The aim here is to find the biaxial strain in the (0001) plane at which TiWN2 (P-6m2) has a Fermi velocity of 2.85 ×10⁵ m/s, within 0.02 ×10⁵ m/s, using PBEsol calculations in VASP. Only the settings -1, 0, +1 and +2 % are available for runs in this workflow.

At 0 %, the initial run yields 2.47 ×10⁵ m/s. Too low. A single run cannot indicate the direction of change, so we try +1 % next, which gives 2.64 ×10⁵ m/s.

A linear estimate from the last two results puts the target at roughly +2.2 %, so the next run is at +2 %. It gives 2.84 ×10⁵ m/s. That is within the tolerance of the target value, and no further runs are needed.